In this example we search 11 crystals that contain oxygen for one with an effective electron mass of 0.528 mₑ, within 0.008 mₑ. Each candidate's effective electron mass is calculated in turn with revPBE+D3(BJ) in GPAW. Before these calculations, the crystal structures were relaxed with a different method, PBE.

Earlier calculations provide the following values of the minimum direct gap for the candidates.

| candidate | minimum direct gap (eV) |
|---|---|
| BeO (wurtzite) | 7.40 |
| Li6AgBiO6 (R-3m) | 0.68 |
| CaLi2MgP2O8 (P-3) | 5.81 |
| NaLi6BiO6 (R-3m) | 1.51 |
| Mg2ZnCdO4 (Pm) | 1.29 |
| RbLi6BiO6 (R-3m) | 1.61 |
| KLi6BiO6 (R-3m) | 1.63 |
| BaLi2MgP2O8 (P-3) | 5.95 |
| SrLi2MgP2O8 (P-3) | 5.94 |
| CsLi6BiO6 (R-3m) | 1.59 |
| Si2GeSnO8 (Pm) | 2.06 |

A helpful pattern from earlier results on crystals that contain oxygen is that a larger minimum direct gap usually comes with a larger effective electron mass. We follow it when choosing.

Our first calculation is for BaLi2MgP2O8, and it gives 0.490 mₑ.

That is too low, so we pick a crystal with a larger minimum direct gap: BeO, whose minimum direct gap is 7.40 eV. It gives 0.531 mₑ.

That falls within the tolerance, so the search among the crystals is complete.